Using GPAW with r2SCAN, a series of runs is made to locate the biaxial strain in the (010) plane at which the mean nearest-neighbour distance of TiTaSi3Ge (C222) matches 2.469 Å to within 0.005 Å. Runs may be carried out at -4.5, -3, -1.5 and 0 %, and at no other settings.

Run one is made at 0 % and gives 2.538 Å. It is known that stretching a crystal usually moves its atoms apart. With the present value too high, the search therefore moves to -1.5 %, which returns 2.503 Å. Fitting a straight line to the last two results puts the target at roughly -3.0 %. The closest setting that can be used is -3 %, and it gives 2.468 Å. With 2.468 Å at -3 %, the target of 2.469 Å is met. The search is complete after three runs.